Using VASP with rev-vdW-DF2, candidates among 14 crystals of space group R3m are calculated one by one until one has a volume per atom of 21.1 Å³, within 0.4 Å³.

Already available for all candidates is the mean atomic mass:

```json
[
  {"candidate": "Mg2PCl", "mean atomic mass (u)": 28.76},
  {"candidate": "Pt2SnSb2Te6", "mean atomic mass (u)": 138.00},
  {"candidate": "GaSe", "mean atomic mass (u)": 74.35},
  {"candidate": "CdPbSe2", "mean atomic mass (u)": 119.39},
  {"candidate": "Si6Ge2PbC5", "mean atomic mass (u)": 41.50},
  {"candidate": "SiGeP2", "mean atomic mass (u)": 40.67},
  {"candidate": "ZrTeSe", "mean atomic mass (u)": 99.27},
  {"candidate": "Sc2Ge3S6", "mean atomic mass (u)": 45.47},
  {"candidate": "BePbTeS", "mean atomic mass (u)": 93.97},
  {"candidate": "VGe2As", "mean atomic mass (u)": 67.78},
  {"candidate": "VGe2Bi", "mean atomic mass (u)": 101.30},
  {"candidate": "TiTe2", "mean atomic mass (u)": 101.02},
  {"candidate": "VGaSn2", "mean atomic mass (u)": 89.52},
  {"candidate": "VGe2Sb", "mean atomic mass (u)": 79.49}
]
```

For crystals of space group R3m, earlier results link a higher mean atomic mass with a larger volume per atom in most cases. Candidates are picked with this in mind.

First candidate: ZrTeSe, with a volume per atom of 28.2 Å³.

The result is above target. Next comes Sc2Ge3S6, whose mean atomic mass is lower at 45.47 u, and it gives 21.0 Å³.

Close enough to 21.1 Å³, so this crystal is the answer. Stopped after two runs.